The question is at which biaxial strain in the (11-20) plane the in-plane stress of Ag (hcp) reaches 0.72 GPa, within 0.10 GPa. We answer it with SevenNet-0 calculations in SevenNet. For this question, only the settings -1.5, -0.75, +0.75 and +1.5 % are open to us in the runs.

At −0.75 %, the first calculation gives −0.64 GPa.

Known from physics: more stretching needs more tensile stress. With the current value too low, the search moves to +0.75 % and obtains 0.67 GPa.

The target is reached within the tolerance after two runs, and the search is complete.